The aim is to find the biaxial strain in the (001) plane at which the density of states near the Fermi level of WSiC2 (I-42d) reaches 0.658 states/eV per atom, within 0.007 states/eV per atom. Calculations with r2SCAN in the unnamed plane-wave code are used to answer this. The crystal structures were relaxed beforehand with a different method, PBEsol. Calculations are available only at the settings -2, -1, 0, +1 and +2 %.

The initial run is made at 0 % and gives 0.616 states/eV per atom. Since the result is too low and its dependence on the setting is not yet known, a second calculation is made at +1 %, giving 0.639 states/eV per atom.

A straight line fitted to the previous two runs crosses the target at about +1.8 %. The next calculation uses the closest available setting, +2 %, and yields 0.672 states/eV per atom. Between the neighbouring settings +1 % and +2 %, the result passes the target of 0.658 states/eV per atom, but neither setting gives a value within the tolerance. The closest result, 0.672 states/eV per atom, belongs to +2 %. A linear estimate between the two puts the target at about +1.6 %.